The biaxial strain in the (001) plane that gives BaScInSi2 (Cmmm) a chosen strain normal to the plane

The search varies the biaxial strain in the (001) plane until the strain normal to the plane of BaScInSi2 (Cmmm) matches 1.5 % within 0.3 %, using PBE in GPAW. Runs are possible at -2.4, -1.2, +1.2 and +2.4 % only.

The search begins at -2.4 %, which yields 3.2 %. So far the result is too high, and a crystal that is stretched in a plane usually gets thinner across it. The next run therefore uses +1.2 % and yields -1.6 %. A straight line through the two latest results meets the target near -1.1 %. The closest available setting is -1.2 %, which gives 1.4 %. This result is close enough to 1.5 %, and the search ends after three runs.